The pressure at which ZnSiN2 (R3m) reaches a target lattice parameter c

At which pressure does the lattice parameter c of ZnSiN2 (R3m) come to 15.381 Å, within 0.020 Å? We determine this with CHGNet 0.3.0+D3(BJ) in the chgnet package. The available settings are 0, 5, 10 and 15 GPa, and no others.

At 0 GPa, the first run yields 15.787 Å. The current result is too high. It is known that pressure usually shortens the lattice parameters. The search accordingly steps to 10 GPa, where the value becomes 15.511 Å. The last two runs, joined by a straight line, point to about 14.7 GPa. At 15 GPa, the nearest available setting, the result is 15.375 Å. The value falls within the tolerance, and the search concludes here.